The maximum zone-centre phonon frequency without LO shift of VB2 (P6/mmm) was to be brought to 993.28 cm⁻¹, within 3.00 cm⁻¹, by choosing the pressure. Each run used PET-OMAD-S in UPET. Runs were possible only at 0, 5, 10 and 15 GPa.

Run 1 was made at 0 GPa and gave 931.71 cm⁻¹. The search opened at an extreme setting. The value there was under the target, so the next run moved inward to 5 GPa, which yielded 951.13 cm⁻¹. A straight line through the two latest runs gave about 15.9 GPa for the target, so the next run was at 15 GPa, the closest available. It gave 995.04 cm⁻¹. This was within the tolerance, and the search for 993.28 cm⁻¹ ended after three runs.